Determination of the biaxial strain in the (0001) plane at which MoTeSe (P-3m1) attains a target density

The biaxial strain in the (0001) plane at which the density of MoTeSe (P-3m1) reaches 7.38 g/cm³, within 0.03 g/cm³, was sought by calculations at the rev-vdW-DF2 level with VASP 6.6.1. For this search, computations are limited to the settings -2.4, -1.2, 0, +1.2 and +2.4 %.

Initially, 0 % was used, and 7.32 g/cm³ was obtained. A value that is too low has been obtained up to this point. Since stretching a crystal usually lowers its density, the setting -2.4 % is selected next, and the result is 7.60 g/cm³.

With the target lying between the results for -2.4 % and 0 %, the next calculation was performed at -1.2 %, which gave 7.46 g/cm³. No setting reaches the target within the tolerance. The target of 7.38 g/cm³ lies between the results for the neighbouring settings -1.2 % and 0 %, but neither result is close enough. The closest is obtained with 0 %, at 7.32 g/cm³. A straight line between the two results reaches the target at about -0.5 %.